Using MACE-MPA-0+D3(BJ) in MACE, the strain along [100] under uniaxial stress was adjusted from run to run to bring the mean nearest-neighbour distance of Be3CdHgSe5 (Imm2) to 2.3229 Å, within 0.0009 Å. The available settings are limited to -2.4, -1.2, 0, +1.2 and +2.4 %.

Starting at 0 %, the value obtained is 2.3285 Å.

It is known that stretching a crystal usually moves its atoms apart. As the value at this point was too high, −1.2 % was chosen next and returned 2.3227 Å. That lies close enough to 2.3229 Å, and the search stops after two runs.